We search among 12 films that contain oxygen for one with an electron affinity of 3.570 eV. A difference of 0.200 eV is allowed. Each candidate is calculated in turn with rev-vdW-DF2 in CP2K. Before these calculations, all structures had been relaxed with PBEsol. The table shows the band gap for each candidate. These values come from earlier calculations.

```
candidate	crystal structure	film	band gap (eV)
GaInO3(001)	C2/m	5.9 Å	0.75
ZnSb2O6(100)	P4_2/mnm	4.7 Å	1.57
In2O3(110)	C2/m	9.5 Å	0.92
Ba3In2O6(101)	I4/mmm	4.1 Å	1.19
TaNO(001)	C2/m	6.4 Å	1.96
BaCu2PbO3(100)	–	13 Å, Pb at the surface	1.05
Y2Si2O7(010)	P2_1/c	16.2 Å	4.13
HfO2(100)	P4_2/nmc	5.4 Å	2.61
ZrHfO4(100)	Pmmn	3.6 Å	3.64
Ba2Cu2O3(100)	–	13 Å, Ba at the surface	1.74
BaCaCu2O3(100)	–	13 Å, Ca at the surface	1.58
SiO2(001)	P4_12_12	7.0 Å	3.91
```

For films that contain oxygen, earlier results link band gap and electron affinity. Where the band gap is larger, the electron affinity is mostly smaller. This helps us pick candidates.

We begin with HfO2(100) and obtain 2.300 eV. The result is too low. A crystal with a smaller band gap should help. We choose BaCaCu2O3(100), at 1.58 eV, and get 2.751 eV. Too low. We need a smaller band gap, so we take In2O3(110) (0.92 eV). It gives 5.374 eV. Linear estimate puts the band gap at about 1.37 eV, so Ba3In2O6(101) (1.19 eV) is next. It gives 3.432 eV. The result is close enough to 3.570 eV, and the search stops here.